Looking through crystals of space group P4/nmm that contain silicon for the right maximum zone-centre phonon frequency without LO shift

The aim here is to find, among 13 crystals of space group P4/nmm that contain silicon, one with a maximum zone-centre phonon frequency without LO shift of 369 cm⁻¹ to within 6 cm⁻¹. Each candidate gets its own PET-OMAD-S calculation in UPET, one after the other. The table below collects the volume per atom of each candidate, taken from earlier calculations.

```
candidate  volume per atom (Å³)
AlAgSi                    16.78
HfAgSi2                   16.25
NbSiAs                    15.88
WSiAs                     15.13
HfTaSi                    17.45
MoSiAs                    15.08
NaGaSi                    20.72
ZrSiS                     16.56
ZrTaSi                    17.81
TaSiGe                    15.84
ZrSiO                     12.99
ZrSiSe                    17.95
ZrSiTe                    20.89
```

For crystals of space group P4/nmm that contain silicon, past results suggest that a lower maximum zone-centre phonon frequency without LO shift usually comes with a larger volume per atom. We pick candidates with that in mind. Starting with HfTaSi, we get a maximum zone-centre phonon frequency without LO shift of 357 cm⁻¹. Too low. Going to a smaller volume per atom, we tried AlAgSi (16.78 Å³) and got 373 cm⁻¹. That matches the target of 369 cm⁻¹, so this crystal is our answer and the search is done.